Calculations with MACE-MPA-0 in MACE serve to find the biaxial strain in the (001) plane that brings the density of BaPd2AsP (P4/mmm) to 6.80 g/cm³, to within 0.01 g/cm³. Calculations are available only at 0, +1, +2 and +3 %, so the answer must be chosen from these settings.

The first run, at 0 %, gives 6.93 g/cm³. It is known that stretching a crystal usually lowers its density. The present value is too high, so the search moves to +1 % and obtains 6.89 g/cm³. From a linear estimate based on the last two runs, the target should lie near +3.2 %. The run at +3 %, the nearest available setting, gives 6.79 g/cm³. The result is within the tolerance, which ends the search after three runs.